### Screening of crystals that contain indium by formation energy

From a set of 16 crystals that contain indium, a crystal with a formation energy of -0.43 eV/atom, allowing a deviation of 0.07 eV/atom, is to be found. Each candidate is calculated individually in MACE at the MACE-MPA-0 level. For each candidate, the mean nearest-neighbour distance obtained in earlier calculations is shown below.

\begin{tabular}{lrr}
\hline
candidate & structure & mean nearest-neighbour distance (Å) \\
\hline
AlInCoRu & P4mm & 2.60 \\
AlInP2 & Cm & 2.43 \\
YAlIn2N4 & I-4 & 2.03 \\
InAu6Sn & P-6m2 & 2.92 \\
AlIn2AsP2 & Imm2 & 2.47 \\
Y3Sc4InN8 & Pm & 2.29 \\
GaInP2 & P4/mmm & 2.67 \\
AlInCd2O5 & P6\_3/mmc & 2.07 \\
Zr6InCoSb & P-62m & 2.82 \\
AlInSiGeO7 & P1 & 1.75 \\
MgIn2SnN4 & Pm & 2.10 \\
Ga7InAs7P & Cm & 2.47 \\
BaInCuH6 & F-43m & 1.95 \\
InP & I4/mcm & 2.74 \\
AlIn5As5N & Pm & 2.48 \\
In2BiP & P3m1 & 2.67 \\
\hline
\end{tabular}

For crystals that contain indium, it is known from earlier results that a larger mean nearest-neighbour distance is mostly accompanied by a higher formation energy. This trend is used to select the next candidate. The calculation of AlInCoRu is carried out first and gives -0.21 eV/atom. A smaller mean nearest-neighbour distance is sought in the next candidate because the last result lies above the target. This leads to AlIn5As5N, with 2.48 Å, which gives -0.14 eV/atom. The result for AlIn5As5N moved away from the target, contrary to the rule of thumb, which shows that the mean nearest-neighbour distance is not the only factor. The search is continued. A smaller mean nearest-neighbour distance is sought in the next candidate because the last result lies above the target. This leads to Y3Sc4InN8, with 2.29 Å, which gives -1.55 eV/atom. From the last two results, a linear estimate points to a mean nearest-neighbour distance of roughly 2.44 Å. Among those left, AlInP2 is closest with 2.43 Å. It returns -0.41 eV/atom. The search is complete after four runs: AlInP2 gives -0.41 eV/atom, which meets the target of -0.43 eV/atom.